Among 11 crystals of space group I4_1/amd, we look for one with a density of 6.033 g/cm³, within 0.100 g/cm³, calculating the density with PBEsol in SIESTA 5.4.2 for one candidate at a time. We start from the mean atomic mass, known in advance for all candidates:

```
candidate  mean atomic mass (u)
TiNbN2                       42
TiO2                         27
MnFeO2                       36
RuO2                         44
SiO2                         20
HfSiO4                       45
Sc2N                         35
LiAlO2                       16
NbO2                         42
In                          115
MnO2                         29
```

Earlier results for crystals of space group I4_1/amd show that those with a higher mean atomic mass mostly have a higher density, and we use this to guide the choice among them. The first candidate is TiNbN2, with a density of 6.996 g/cm³. Since the value is too high, the next candidate should have a lower mean atomic mass. We chose TiO2, with 27 u, and found 3.906 g/cm³. From a linear estimate based on the last two results, the target corresponds to a mean atomic mass near 37 u. The closest remaining candidate is MnFeO2 (36 u), which yields 5.988 g/cm³. The result falls within the tolerance, so this is the crystal the search was after.